At which pressure does the mean nearest-neighbour distance of SnO2 (rutile) come to 2.057 Å, within 0.002 Å? Calculations with PBEsol in SIESTA 5.4.2 give the answer. Results can be looked up for the settings 0, 1.5, 3 and 6 GPa, but not for any intermediate setting.

At 1.5 GPa, the first run gives 2.080 Å. We know that pressure usually brings the atoms closer together. With the value too high, the next run uses 3 GPa and gives 2.071 Å. A straight line through the last two runs reaches the target at about 5.3 GPa. The nearest setting available is 6 GPa, which gives 2.056 Å. Since this is within the tolerance, the search is complete.

The following table gathers the runs discussed above and keeps the order in which they were made.

\begin{tabular}{lr}
\hline
pressure (GPa) & mean nearest-neighbour distance (Å) \\
\hline
1.5 & 2.080 \\
3 & 2.071 \\
6 & 2.056 \\
\hline
\end{tabular}